## Screening of crystals of four elements for a chosen band gap

This search covers 13 crystals of four elements. It looks for a band gap of 2.2 eV, within 0.1 eV. Each run is an HSEsol calculation in VASP 6.6.1 for a single candidate. Structures were not relaxed in this step. They had been relaxed beforehand with r2SCAN.

The mean atomic mass is available for all candidates. The table shows it.

```
candidate   structure  mean atomic mass (u)
CsLaSi2O6      P4/mmm                 42.40
BaCaHf2O6      P4/mmm                 63.04
CaMgBiF        P4/nmm                 73.09
Sc2GaInS6          R3                 46.68
Si2Ge2SnC        P3m1                 55.36
LaCuTeS        P2_1/c                 90.53
Sc3AlInN5          Cm                 34.67
Y2Sc3In3N8         Pm                 48.07
YNbSi2O8        I-4m2                 30.50
La2Lu2N3F3         Pm                 72.68
ZrHfTi6O16       Pmmm                 33.87
Cs2SnPbBr6     I4/mmm                107.12
CuBiNF           P3m1                 76.38
```

For crystals of four elements, earlier results link the mean atomic mass to the band gap. A higher mean atomic mass mostly means a smaller band gap. Candidates are chosen accordingly.

Run 1: BaCaHf2O6. Result: 5.1 eV. The last result is too high. A crystal with a higher mean atomic mass is next. This is Cs2SnPbBr6, with a mean atomic mass of 107.12 u. It gives 1.5 eV. The last two results define a straight line. It reaches the target near a mean atomic mass of 98.55 u. LaCuTeS is the nearest candidate left, at 90.53 u. It gives 1.0 eV. The step to LaCuTeS went the wrong way. The mean atomic mass is therefore not the only factor. Since the value is too low, La2Lu2N3F3 follows. Its mean atomic mass of 72.68 u is lower. The calculation gives 2.2 eV. This crystal matches the target of 2.2 eV. The search is complete after four runs.